# Crystals of space group Pmm2 screened for a wanted minimum direct gap

This section identifies which of 11 crystals of space group Pmm2 has a minimum direct gap of 1.131 eV, within 0.080 eV. We calculated candidates one by one with PBE in the unnamed plane-wave code. Earlier calculations give the volume per atom of every candidate. These values are listed below.

| candidate | volume per atom (Å³) |
|---|---|
| Ba2GaPO6 | 14.0 |
| SrCaTi2O6 | 12.3 |
| BaSrTi2O6 | 12.8 |
| SrCaSn2O6 | 13.8 |
| Hf3TiS8 | 26.5 |
| Ca2ZrTiO6 | 13.8 |
| Si3GeO8 | 8.5 |
| Pb4Te2SeS | 32.0 |
| ScNbPb2O6 | 14.5 |
| ZrTiPb2O6 | 14.4 |
| Hf3TiO8 | 11.2 |

The choice of candidates followed a trend from earlier results for crystals of space group Pmm2. In these, the minimum direct gap mostly falls as the volume per atom rises.

Ca2ZrTiO6 was calculated first. It gives 3.226 eV. The result exceeds the target. Pb4Te2SeS, with its larger volume per atom of 32.0 Å³, gives 0.476 eV. A straight line through the last two results points to a volume per atom near 27.7 Å³. The nearest candidate left is Hf3TiS8 (26.5 Å³), and it gives 1.117 eV. The result is within the tolerance, so the search ends with this crystal after three runs.